**Finding the strain along [100] under uniaxial stress that gives KAgO2 (Cmcm) a chosen uniaxial stress**

Goal: find the strain along [100] under uniaxial stress at which the uniaxial stress of KAgO2 (Cmcm) equals 0.081 GPa to within 0.010 GPa. Method: PBEsol calculations in VASP. The available settings are -1, -0.5, +0.5 and +1 %. Values between them cannot be run.

Run 1 is at +1 % and gives 0.150 GPa. The next run uses −0.5 % and gives −0.072 GPa. This choice follows from two facts: the value so far is too high, and more stretching needs more tensile stress. A straight line through the last two runs reaches the target at about +0.53 %. The nearest available setting is +0.5 %, and it gives 0.077 GPa. No further runs are needed, because this value is within the tolerance. In total, the search took three runs.